## Searching films with (001) faces that contain oxygen for a target surface energy

The question here is which of 13 films with (001) faces that contain oxygen has a surface energy of 1.5 J/m², within 0.1 J/m². We calculate the surface energy one candidate at a time, with MACE-MPA-0 in MACE 0.3.16. The table below lists the mean nearest-neighbour distance of each candidate, taken from earlier calculations.

| candidate | crystal structure | film | mean nearest-neighbour distance (Å) |
|---|---|---|---|
| Ge2SnO6(001) | C2/c | 7.9 Å | 1.83 |
| MgTa2O6(001) | P4_2/mnm | 13.8 Å | 1.94 |
| LiAlO2(001) | P4_12_12 | 7.9 Å | 1.77 |
| SrZrO3(001) | Pnma | 11.5 Å | 2.14 |
| CrO2(001) | P4_2/mnm | 4.4 Å | 1.72 |
| RuO2(001) | rutile | 9.4 Å | 1.93 |
| TaNO(001) | C2/m | 19.2 Å | 1.95 |
| VO2(001) | C2/m | 18.5 Å | 1.82 |
| Al4SiO8(001) | C2/m | 22.1 Å | 1.78 |
| SrRuO3(001) | Pnma | 11.1 Å | 2.07 |
| LaTaO4(001) | P2_1/c | 3.8 Å | 1.97 |
| Al2Ge2O7(001) | C2/c | 13.7 Å | 1.76 |
| SnSO(001) | P2_13 | 5.7 Å | 2.18 |

In earlier results for films with (001) faces that contain oxygen, the surface energy was mostly lower where the mean nearest-neighbour distance was larger. We use that to pick the next candidate.

1. First up is TaNO(001). The calculation gives a surface energy of 1.0 J/m².
2. Below target. Going to a smaller mean nearest-neighbour distance, we calculate Al4SiO8(001) (1.78 Å) and get 1.5 J/m².

This is the crystal we were looking for, and the search ends here.